At what biaxial strain in the (010) plane does Ca3In2As4 (Pnnm) have a minimum direct gap of 0.155 eV, within 0.008 eV? This is determined by calculation, using PBE in CP2K. The crystal structures were relaxed beforehand with PBEsol. Calculations can only be run at the following settings: -3, -1.5, 0 and +1.5 %.

Starting at 0 %, the value obtained is 0.220 eV. That is too high. To establish the direction, a second run at -1.5 % was made, giving 0.277 eV. The last two runs, joined by a straight line, point to about +1.7 %. The run at +1.5 %, the nearest available, gives 0.161 eV. This is within tolerance of the target, so the search ends after three runs.